Using PBEsol in GPAW 26.7.0, we calculate the density of states near the Fermi level of 12 films that contain niobium one by one until a value of 0.517 states/eV per atom, within 0.020 states/eV per atom, turns up.

From earlier calculations, the mean nearest-neighbour distance of each candidate is already known:

```
candidate         crystal structure    film  mean nearest-neighbour distance (Å)
TiNbCu4(110)                   Amm2   5.7 Å                                2.499
TaNbN(11-20)                   P3m1   7.7 Å                                2.084
NbWO4(010)                     Cmmm  10.6 Å                                1.954
HfNb2MoC4(010)                 C2/m   7.9 Å                                2.112
TaNbAl6(010)                   C2/m   3.8 Å                                2.651
Ti2NbN3(001)                 I4/mmm   6.4 Å                                2.076
Nb2GeS(010)                    Imm2   3.5 Å                                2.419
NbWSi4(100)                    C2/m  16.0 Å                                2.584
NbW2(10-10)                   P-3m1   7.8 Å                                2.589
TaNbSe8(100)                   P422  11.8 Å                                2.583
TiNb4AlC2(11-20)              P-6m2   4.6 Å                                2.247
Nb6C5(110)                     C2/m   9.0 Å                                2.078
```

Among films that contain niobium, a larger mean nearest-neighbour distance has mostly gone with a higher density of states near the Fermi level in earlier results, and this guides which candidate we try. The calculation for TaNbN(11-20), our first candidate, gives a density of states near the Fermi level of 0.618 states/eV per atom. That result is too high, so a crystal with a smaller mean nearest-neighbour distance comes next: NbWO4(010), whose mean nearest-neighbour distance is 1.954 Å. It gives 0.451 states/eV per atom. Drawing a straight line through the two latest results gives a mean nearest-neighbour distance of about 2.005 Å. We take Ti2NbN3(001), at 2.076 Å the closest of those left, and get 0.351 states/eV per atom. The rule of thumb fails for Ti2NbN3(001), whose result moved away from the target. The mean nearest-neighbour distance alone does not settle it, so we keep going. Because the result is too low, Nb6C5(110) is calculated next. Its mean nearest-neighbour distance of 2.078 Å is larger, and it yields 0.504 states/eV per atom. This is the crystal we were looking for, so the search ends here.